We want the density of W3MoO12 (I4mm) to come to 6.32 g/cm³, within 0.01 g/cm³, by changing the biaxial strain in the (001) plane. Calculations with PBEsol in VASP 6.6.1 show when it does. The choice is limited to -3, -2, -1 and 0 %, the only settings at which runs can be made.

We start at −3 % and get 6.40 g/cm³. The value is too high. Since stretching a crystal usually lowers its density, the next setting to try is −2 %, which gives 6.37 g/cm³. From the last two runs, a linear estimate puts the target at about −0.3 %. At 0 %, the nearest available setting, the result is 6.25 g/cm³. A straight line through the last two runs reaches the target at about −1.2 %. The nearest available setting is −1 %, which gives 6.32 g/cm³. The result is within the tolerance, so no more runs are needed. The search took four runs.